At which strain along [0001] under uniaxial stress does the effective hole mass of HfSiC2 (P3m1) come to 1.21 mₑ, within 0.07 mₑ? This is found out here by a series of calculations with PBEsol, carried out in ABINIT 10.8.3. For this question, the settings at which runs can be carried out are -2, -1, 0, +1 and +2 %, and no others.

A value of 0.87 mₑ is found in the first run, which is made at 0 %. This value is too low. From a single run it cannot be told in which direction to go, so a second run is made at -1 %. It gives 1.20 mₑ. The difference from the target, 1.21 mₑ, is now within the tolerance, so the search can be ended.